One at a time, candidates from 8 crystals that contain selenium are calculated with HISS in the unnamed plane-wave code until one shows a band gap of 3.7 eV, within 0.1 eV. The geometries come from an earlier relaxation with r2SCAN.

The following table gives the known mean atomic mass of every candidate.

\begin{tabular}{lrr}
\hline
candidate & structure & mean atomic mass (u) \\
\hline
GaCd2AgSeS3 & Cm & 72.2 \\
ZnBeSe2 & Pmn2\_1 & 58.1 \\
InCuSeS & Cc & 72.3 \\
GaCd2AgSe3S & Cm & 83.9 \\
LiTa2AgSe6 & R3 & 95.1 \\
BeSe & zinc blende & 44.0 \\
GaAuSiSe4 & I-4 & 87.2 \\
MgPb2Te2Se & I4/mmm & 128.8 \\
\hline
\end{tabular}

For crystals that contain selenium, previous results indicate that the band gap is mostly smaller where the mean atomic mass is higher. The search uses this to select candidates.

BeSe is taken first, with a result of 3.9 eV. The value exceeds the target, so the search moves to a higher mean atomic mass, taking ZnBeSe2 (58.1 u). Its result is 3.7 eV. The value matches 3.7 eV within the tolerance, so this is the crystal sought.